Finding which of the 10 lead-doped crystals that contain aluminium has a change in volume per atom of 1.067 %, within 0.200 %, meant calculating the candidates one after the other, which I did with LDA in CP2K. From earlier calculations, the distance to the site's neighbours of each candidate is already known, as the table below shows.

| candidate | crystal structure | defect | mean distance to neighbours (Å) |
|---|---|---|---|
| Al5InN6 | Cm | Pb-doped, cell of 24 atoms | 2.23 |
| Al3BAs2P2 | P3m1 | Pb-doped, cell of 32 atoms | 2.55 |
| AlGa4As5 | I-4 | Pb-doped, cell of 40 atoms | 2.66 |
| CaAl2 | cubic Laves | Pb-doped, cell of 48 atoms | 2.90 |
| AlGaPN | P3m1 | Pb-doped, +2% biaxial strain in the (0001) plane, cell of 36 atoms | 2.24 |
| Al2PN | P3m1 | Pb-doped, cell of 36 atoms | 2.53 |
| AlIn2Sb2As | P3m1 | Pb-doped, +2% biaxial strain in the (0001) plane, cell of 24 atoms | 2.83 |
| Al2GaInP4 | P-42m | Pb-doped, cell of 32 atoms | 2.61 |
| AlGa5As2P4 | P3m1 | Pb-doped, cell of 36 atoms | 2.60 |
| AlGaBiAs | R3m | Pb-doped, cell of 28 atoms | 2.82 |

Earlier results for lead-doped crystals that contain aluminium show that those with a larger distance to the site's neighbours mostly have a smaller change in volume per atom, and I used this to guide the choice. The search began with Pb-doped AlGa4As5, at 2.350 %. Since the result was above the target, I moved to Pb-doped AlGaBiAs, with a larger distance to the site's neighbours of 2.82 Å, and got 2.380 %. Against expectation, the value for Pb-doped AlGaBiAs drifted away from the target, a sign that the distance to the site's neighbours is not all that matters. I went on searching. Since the result was above the target, I moved to Pb-doped CaAl2, with a larger distance to the site's neighbours of 2.90 Å, and got 1.105 %. That makes this crystal the one being looked for, and the search stops here.